For ZrBr (R-3m), the biaxial strain in the (0001) plane is varied until the mean nearest-neighbour distance equals 2.7625 Å within 0.0006 Å. Each run uses PBE+D3(BJ) in VASP 6.6.1. Runs are possible only at the following settings: 0, +0.8, +1.6 and +2.4 %.

A first calculation at +0.8 % gives 2.7668 Å. The current value is too high. Since stretching a crystal usually moves its atoms apart, the next run moves to 0 %, which gives 2.7625 Å. This is within the tolerance of the target, and the search stops after two runs.